Which of 10 crystals that contain sulfur reaches a lattice thermal conductivity at 300 K of 9 W/(m K), within 1 W/(m K)? PBEsol calculations in VASP 6.6.1 test one candidate at a time.

The table lists the Debye temperature of each candidate, as known from earlier calculations.

| candidate | structure | elastic Debye temperature (K) |
|---|---|---|
| ScBS3 | R-3c | 439 |
| MgZnCdS3 | P3m1 | 282 |
| ZnBeS2 | P6_3mc | 468 |
| Cd3Te2S | P3m1 | 173 |
| Be4TeS3 | P-43m | 538 |
| MgS | rock salt | 575 |
| Zn3CdSeS3 | R3m | 288 |
| Zn2GaCuS4 | I-42m | 362 |
| Mg3SeS2 | I-4m2 | 304 |
| Cd2SeS | P-4m2 | 199 |

For crystals that contain sulfur, earlier results suggest that the lattice thermal conductivity at 300 K is mostly higher where the Debye temperature is higher, so the choice follows the Debye temperature.

First candidate: Cd3Te2S, with a lattice thermal conductivity at 300 K of 4 W/(m K).

Since the result falls short of the target, the next candidate is chosen with a higher Debye temperature. This is MgZnCdS3, with a Debye temperature of 282 K, and its calculation yields 9 W/(m K).

With this result the search has found its crystal, after two runs.